**Search among films that contain carbon for a target ionisation energy**

The aim is to find, among 10 films that contain carbon, one with an ionisation energy of 4.4 eV, within 0.1 eV. Candidates are calculated one at a time with PBE in GPAW.

Each candidate's mean nearest-neighbour distance, known from earlier calculations, is given in the following table.

| candidate | crystal structure | film | mean nearest-neighbour distance (Å) |
|---|---|---|---|
| Si3SnC4(11-20) | P3m1 | 6.4 Å | 1.858 |
| Si2C(100) | Imm2 | 8.0 Å | 1.950 |
| HfC(110) | zinc blende | 14.3 Å | 2.152 |
| ZrSiC2(11-20) | R3m | 6.6 Å | 1.934 |
| CaSc2CO2(100) | I4/mmm | 3.9 Å | 2.100 |
| Al2CS(11-20) | R3m | 5.2 Å | 2.008 |
| Si2GeC(100) | Pmn2_1 | 3.4 Å | 1.939 |
| Rb2PtC2(11-20) | P-3m1 | 8.2 Å | 2.104 |
| BaCd2TeC(11-20) | P3m1 | 4.4 Å | 2.512 |
| Li3LaSeC(11-20) | P3m1 | 6.1 Å | 2.241 |

In earlier results for films that contain carbon, crystals with a larger mean nearest-neighbour distance mostly show a lower ionisation energy, and the candidates are chosen accordingly.

The search begins with BaCd2TeC(11-20), which gives 3.4 eV. Since the result is too low, Li3LaSeC(11-20) is chosen for its smaller mean nearest-neighbour distance (2.241 Å). It gives 3.1 eV. Contrary to the rule of thumb, the value for Li3LaSeC(11-20) is further from the target, so more than mean nearest-neighbour distance matters. The search proceeds. Si2C(100) follows, as its mean nearest-neighbour distance of 1.950 Å is smaller and the last result was too low. The result is 5.2 eV. From a linear estimate through the last two results, the target lies near a mean nearest-neighbour distance of 2.061 Å. The closest remaining candidate is CaSc2CO2(100), at 2.100 Å, giving 2.4 eV. Drawing a straight line through the last two results points to a mean nearest-neighbour distance of about 1.993 Å. Al2CS(11-20), with 2.008 Å, is nearest among those left and gives 4.4 eV. The search is complete, since this crystal's result is within the tolerance.